## The density of Al2AsP (P3m1) as a function of share of P replaced by N

The aim here is to find the share of P replaced by N at which the density of Al2AsP (P3m1) reaches 3.713 g/cm³, within 0.030 g/cm³. The calculations use r2SCAN in VASP 6.6.1. The settings available for the runs were 0, 33.3, 66.7 and 100 %, and no others.

The search begins at 66.7 %, with a result of 3.526 g/cm³. Since the value is too low and one run leaves the direction open, we add a run at 33.3 %, giving 3.298 g/cm³. From the last two runs, a linear estimate gives about 94 %. We take the nearest available setting, 100 %, and obtain 3.726 g/cm³. With this result inside the tolerance, we can stop the search.